Protocol: the biaxial strain in the (0001) plane needed for a target volume per atom of InAgO2 (R-3m)

Aim: the biaxial strain in the (0001) plane that brings the volume per atom of InAgO2 (R-3m) to 15.548 Å³, within 0.040 Å³. Method: AM05 in SIESTA. I can run the calculations only at the following settings: 0, +1.2, +2.4 and +3.6 %.

At +3.6 %, the first calculation yields 15.795 Å³. The last run left the value too high. Given that stretching a crystal usually gives it more volume, the next setting should be +2.4 %. With it I get 15.534 Å³. With this the target is met, and I close the search after two runs. Interpolating the results, exactly 15.548 Å³ corresponds to about +2.46 %.